Suppose we need the band gap of Li8HfO6 (R-3) to be 7.432 eV, to within 0.010 eV. At which pressure does that happen? Calculations with HSE06@PBE in GPAW can tell us. One detail to keep in mind is that the crystal structures were relaxed with PBEsol before these calculations were made. In this tutorial, the only settings we can run are 0, 3, 6, 9 and 12 GPa.

At 0 GPa, the first run comes out at 7.326 eV.

With the first run at the end of the range and its value too low, the settings on one side are all that is left. The run with 6 GPa gives 7.439 eV.

Since this lies within the tolerance, no further runs are needed.